### Adjustment of strain along [010] under uniaxial stress to reach a set volume per atom for NaLiW2O4 (C2/m)

The aim was to find the strain along [010] under uniaxial stress at which the volume per atom of NaLiW2O4 (C2/m) reached 10.19 Å³, within 0.01 Å³. This was determined by calculations with PBEsol in VASP 6.6.1. The available settings were limited to 0, +1.5, +3 and +4.5 %, and no runs were made at other values.

The search began at 0 %, where the calculation gave 9.96 Å³.

It was known that stretching a crystal usually gives it more volume. As the value was too low, +3 % was chosen next, and it gave 10.11 Å³.

The straight line through the two most recent results crossed the target near +4.6 %. At +4.5 %, the nearest available setting, the result was 10.19 Å³.

The target of 10.19 Å³ was thereby met within the tolerance, and the search ended after three runs.